In this example we want to find the biaxial strain in the (001) plane at which the Fermi velocity of VC (rock salt) comes to 4.783 ×10⁵ m/s, within 0.020 ×10⁵ m/s. We answer this with calculations using r2SCAN in VASP 6.6.1. Only -2, -1, 0, +1 and +2 % are available as settings for the runs, and any answer must be chosen from among them.

The first run is made at 0 % and gives a value of 4.873 ×10⁵ m/s.

So far the result is too high. With only one point we do not know which way the setting should move, so a second run at +1 % follows, giving 4.782 ×10⁵ m/s.

This is close enough to 4.783 ×10⁵ m/s to count as a match, so no further runs are needed. In total we made two runs.